Which of 13 crystals of space group R3m that contain sulfur has a band gap of 1.54 eV, within 0.10 eV? The band gap is calculated for one candidate at a time with PBE0 in VASP 6.6.1. The calculations use structures relaxed earlier with PBEsol. The candidates, with their known mean atomic mass:

| candidate | mean atomic mass (u) |
|---|---|
| BePbSeS | 82 |
| Zn3Cd2Se2S3 | 68 |
| NaCSN | 20 |
| Zn5Se2S3 | 58 |
| ZnHgSeS | 94 |
| Zn3Be2SeS4 | 42 |
| MgPbSeS | 86 |
| Zn3BeS4 | 42 |
| MgCd3Se2S2 | 73 |
| CdPbSeS | 108 |
| CdPb3Se2S2 | 120 |
| MgHg3Se2S2 | 106 |
| ZnPbSeS | 96 |

The choice is guided by earlier results for crystals of space group R3m that contain sulfur, in which the band gap is mostly smaller where the mean atomic mass is higher.

CdPbSeS is taken first and gives 1.77 eV. Too high, so the search turns to a higher mean atomic mass, choosing CdPb3Se2S2 (120 u), which gives 1.48 eV. The target is reached with CdPb3Se2S2, at 1.48 eV, after two runs.